### A target change in volume per atom among point defects in crystals that contain selenium

We look for a crystal among 16 point defects in crystals that contain selenium whose change in volume per atom is 1.08 %, to within 0.09 %. Each candidate is calculated in turn, using SevenNet-0 in SevenNet.

The candidates and their distances to the site's neighbours, known from earlier calculations, are shown in the table below.

<table>
<tr><th>candidate</th><th>crystal structure</th><th>defect</th><th>mean distance to neighbours (Å)</th></tr>
<tr><td>Cd6Se5S</td><td>R3</td><td>Au-doped, cell of 24 atoms</td><td>2.5594</td></tr>
<tr><td>Mg2TeSe</td><td>Pmn2_1</td><td>As-doped, cell of 32 atoms</td><td>2.5688</td></tr>
<tr><td>Zn2TeSe</td><td>P-4m2</td><td>Sb-doped, cell of 32 atoms</td><td>2.6006</td></tr>
<tr><td>Mg4Te3Se</td><td>P-4m2</td><td>P-doped, cell of 32 atoms</td><td>2.5020</td></tr>
<tr><td>Pb4Te2SeS</td><td>Fmmm</td><td>25% Cl</td><td>3.2798</td></tr>
<tr><td>InAgSe2</td><td>P3m1</td><td>Cl-doped, cell of 36 atoms</td><td>2.8152</td></tr>
<tr><td>Cd3Hg3SeS5</td><td>P3m1</td><td>20% Bi</td><td>2.9258</td></tr>
<tr><td>SnPb4Te2Se3</td><td>Cm</td><td>I-doped, cell of 30 atoms</td><td>3.4071</td></tr>
<tr><td>MgHgSe2</td><td>P3m1</td><td>5.56% Sb</td><td>2.7820</td></tr>
<tr><td>NaCrSe2</td><td>R-3m</td><td>Cd-doped, cell of 28 atoms</td><td>2.9231</td></tr>
<tr><td>Sr4Se3S</td><td>R-3m</td><td>Cl-doped, cell of 32 atoms</td><td>3.1865</td></tr>
<tr><td>Zn5SeS4</td><td>R3m</td><td>Ga-doped, cell of 30 atoms</td><td>2.3957</td></tr>
<tr><td>Mg2ZnSe2S</td><td>Cmc2_1</td><td>Cd-doped, cell of 48 atoms</td><td>2.6082</td></tr>
<tr><td>ZnSe</td><td>wurtzite</td><td>Pd-doped, cell of 36 atoms</td><td>2.4806</td></tr>
<tr><td>ZnCdTeSe</td><td>R3m</td><td>Cu-doped, cell of 28 atoms</td><td>2.5063</td></tr>
<tr><td>MnSe</td><td>R-3m</td><td>Fe-doped, cell of 28 atoms</td><td>2.7120</td></tr>
</table>

Earlier results indicate a rule for point defects in crystals that contain selenium. Those with a larger distance to the site's neighbours mostly show a larger change in volume per atom. The search relies on this rule.

The search begins with Sb-doped Zn2TeSe, which gives a change in volume per atom of −0.06 %.

Too low, so we move to a larger distance to the site's neighbours. The candidate is MgHgSe2 with 5.56% Sb, at 2.7820 Å. The calculation yields 1.11 %.

This crystal fulfils the target of 1.08 %. The search is complete.